This search looks for the isotropic strain that brings the width of the top valence band of SiC (P6_3mc) to 2.40 eV within 0.01 eV, using the unnamed code with PBEsol. The set of settings that can be run is fixed to 0, +0.75, +1.5, +2.25 and +3 %.

The first run, at +0.75 %, gives 2.43 eV. This is too high. To find out which way the value moves, we make a second run at 0 % and get 2.47 eV.

Drawing a straight line through the last two points puts the target near +1.31 %. We run at +1.5 %, the closest setting we can use, and get 2.40 eV. The result falls within the tolerance, which completes the search.